The aim was to find which of 11 films with (110) faces had an electron affinity of 1.461 eV, within 0.100 eV. The electron affinity was calculated with LDA in CP2K, one candidate at a time. Before these calculations, all structures had been relaxed using r2SCAN.

Earlier calculations had already given the band gap of every candidate. These values were as follows.

| candidate | crystal structure | film | band gap (eV) |
|---|---|---|---|
| ZrO2(110) | I4_1/amd | 5.7 Å | 3.78 |
| BSbO4(110) | I4_1/amd | 8.9 Å | 1.45 |
| Cs2SiF6(110) | Fm-3m | 6.3 Å | 6.42 |
| AgBr(110) | rock salt | 14.0 Å | 0.45 |
| Zn2CdS3(110) | Cmc2_1 | 5.8 Å | 2.21 |
| MgO(110) | rock salt | 10.4 Å | 1.95 |
| ScAlN2(110) | P4/mmm | 10.7 Å | 1.19 |
| LaVO4(110) | I4_1/amd | 7.9 Å | 2.77 |
| CuInS2(110) | I-42d | 3.9 Å | 1.45 |
| Na3BrCl2(110) | I4/mmm | 11.4 Å | 4.48 |
| YScInN3(110) | I4mm | 4.7 Å | 0.58 |

The choice of candidates followed earlier results for films with (110) faces, in which a larger band gap mostly came with a smaller electron affinity. The first candidate was AgBr(110), with an electron affinity of 5.314 eV. The result exceeded the target, and Cs2SiF6(110), whose band gap was 6.42 eV, was chosen for its larger band gap. It gave 1.512 eV. With this result, the crystal that had been sought was found after two runs.